# Strain along [111] under uniaxial stress needed to reach a target density in LaAlO3 (cubic perovskite)

Using PBEsol in VASP, we determine at which strain along [111] under uniaxial stress the density of LaAlO3 (cubic perovskite) comes to 6.681 g/cm³, within 0.010 g/cm³. For this question, results exist at -3, -1.5, 0, +1.5 and +3 % only.

The search starts at +3 %, and the value there is 6.501 g/cm³. The value so far is too low. Since stretching a crystal usually lowers its density, the next setting to try is 0 %, which gives 6.622 g/cm³. A linear estimate from the last two results puts the target near -1.5 %. We run the closest available setting, -1.5 %, and obtain 6.683 g/cm³. This is within the tolerance, so the search ends here.